Search over share of Sc replaced by Al for a target mean nearest-neighbour distance of Sc3InN4 (C2/m)

Using UPET with PET-OMat-S, we change the share of Sc replaced by Al for Sc3InN4 (C2/m) until its mean nearest-neighbour distance lies within 0.010 Å of 2.091 Å. No setting other than 0, 33.3, 66.7 and 100 % can be run.

We start at 33.3 % and obtain 2.170 Å. The result is above the target, and the direction to move is not yet known. A run at 66.7 % gives 2.093 Å. That meets the target 2.091 Å within the tolerance. Search complete after two runs.